This entry searches 13 crystals of four elements for a minimum direct gap of 5.53 eV, within 0.20 eV. Each candidate is calculated in turn with r2SCAN+D4 in VASP 6.6.1. The crystal structures had been relaxed with r2SCAN before these calculations. For all candidates, the mean atomic mass is known in advance. It is listed here.

```
candidate    structure  mean atomic mass (u)
MgZnCd2O4         Amm2                    47
GaB2SbP2          P3m1                    46
LaAlBi2O6       Pmn2_1                    68
AlGaInN3          P2_1                    42
LiInSi2O6         C2/c                    27
Ga4SbAsP2         Amm2                    67
LaLu2AlO6       Pmn2_1                    61
Mg2ZnCdO4           Pm                    36
KAgSb2S4            C2                    65
SrCaC2O6        Pmc2_1                    25
MgCd7Se2S6        P3m1                    73
Zn3Cd3Te4S2         Pm                    92
AlGa4As4P         Imm2                    64
```

Within crystals of four elements, the minimum direct gap is mostly smaller where the mean atomic mass is higher. Earlier results show this trend. It guides which candidate comes next.

First candidate: GaB2SbP2, with a minimum direct gap of 0.62 eV. Below the target. The search turns to SrCaC2O6, whose mean atomic mass is 25 u, a lower value. Its result is 5.50 eV. That is close enough to 5.53 eV. This crystal is the one looked for.